Runs in Quantum ESPRESSO with PBE are used to find the strain along [0001] under uniaxial stress at which the uniaxial stress of GaIn3O6 (R3) comes to 4.232 GPa, to within 0.400 GPa. Calculations are limited to -2.4, -1.2, +1.2 and +2.4 %.

The search begins at -2.4 %, which gives -4.067 GPa. The value so far is too low. Since more stretching needs more tensile stress, the next setting is -1.2 %, on the side this points to. It gives -2.033 GPa.

Drawing a straight line through the last two results puts the target near +2.5 %. At +2.4 %, the nearest available, the value is 4.106 GPa. This is close enough, and the search ends.